For Al3Cu2 (P-3m1), the biaxial strain in the (0001) plane is adjusted until the density comes to 4.41 g/cm³, within 0.01 g/cm³. The density is calculated with rVV10 in VASP 6.6.1. Runs are available only at -2, -1, 0, +1 and +2 %.

The first setting is +1 %. It gives 4.48 g/cm³.

So far the result is too high. Because stretching a crystal usually lowers its density, the search moved to +2 %. That run gave 4.41 g/cm³.

The search finished after two runs. The last result is within the tolerance.